This search goes through 12 crystals that contain lead for a formation energy of -0.62 eV/atom, within 0.10 eV/atom. r2SCAN calculations in VASP treat one candidate at a time. Known values of the mean nearest-neighbour distance, from earlier calculations:

| candidate | structure | mean nearest-neighbour distance (Å) |
|---|---|---|
| Hg3Pb3Se4S2 | P4mm | 2.803 |
| Cd3PbSe4 | R3m | 2.692 |
| GaPt6Pb | P4/mmm | 2.761 |
| Hf3SnPb2O9 | P4/mmm | 2.226 |
| MgPbS2 | P3m1 | 2.544 |
| Na4PbO3 | Cc | 2.217 |
| TaAlPb2O6 | P4/mmm | 2.087 |
| HgPb3S4 | P3m1 | 2.701 |
| GeSn3Pb4 | Cm | 2.807 |
| BaGe2Pb | C2/m | 2.993 |
| In3Ru2Pb | Fmmm | 2.765 |
| ZnCu2PbSe4 | I-42m | 2.457 |

For crystals that contain lead, earlier results link a larger mean nearest-neighbour distance to a higher formation energy in most cases, which helps pick the next candidate.

1. For BaGe2Pb, the first candidate, the formation energy comes out as -0.30 eV/atom.
2. Since the value is too high, GeSn3Pb4 is tried next for its smaller mean nearest-neighbour distance of 2.807 Å. It gives 0.15 eV/atom.
3. The result for GeSn3Pb4 moved away from the target, against the rule of thumb. So the mean nearest-neighbour distance is not all that counts. The search continues. Since the value is too high, MgPbS2 is tried next for its smaller mean nearest-neighbour distance of 2.544 Å. It gives -1.01 eV/atom.
4. A linear estimate from the last two results gives a mean nearest-neighbour distance of about 2.632 Å. The closest remaining candidate is Cd3PbSe4, with 2.692 Å. It gives -0.66 eV/atom.

That matches -0.62 eV/atom within the tolerance. The search stops after four runs.